Among 14 crystals that contain carbon, we look for an elastic constant C33 of 404 GPa within 20 GPa, running PET-OMAD-S calculations in UPET for one candidate at a time. For each candidate, the formation energy is already known from earlier calculations:

```
candidate             formation energy (eV/atom)
TaC (P6_3/mmc)                           -0.4679
TaNb2MoC2 (P3m1)                         -0.4839
Ti6AlInC2 (P4/mmm)                       -0.6401
Hf2AsC (R-3m)                            -0.9936
Si4Ge3Sn2C3 (P3m1)                        0.3985
HfWMoC3 (P3m1)                           -0.2833
Zr3Hf3Al6C10 (P-3m1)                     -0.6125
SrHfB4C4 (P4/m)                          -0.2393
Ta2V2CN (P3m1)                           -0.7676
TaV2RuCN3 (P3m1)                         -0.6376
Al4SiC2 (R-3m)                            0.0244
Ta2Nb2C3 (R3m)                           -0.6197
HfTi2C3 (I4/mmm)                         -0.9043
SnPb2C (P3m1)                             0.8002
```

Among crystals that contain carbon, a higher formation energy mostly goes with a lower elastic constant C33, according to earlier results. The search uses this to pick candidates.

1. For HfTi2C3, the first candidate, we get 533 GPa.
2. To bring the value down, we take TaNb2MoC2, a crystal with a higher formation energy of -0.4839 eV/atom. The result is 379 GPa.
3. A linear estimate from the last two results suggests a formation energy of roughly -0.5521 eV/atom. The closest remaining candidate is Zr3Hf3Al6C10, with -0.6125 eV/atom, whose calculation yielded 352 GPa.
4. This time the rule of thumb fails: Zr3Hf3Al6C10 moves the result away from the target. We keep in mind that formation energy is not all that counts and go on. We are below the target and move to a lower formation energy: Ta2V2CN, at -0.7676 eV/atom, yields 389 GPa.

With this result the crystal matches 404 GPa, and the search stops after four runs.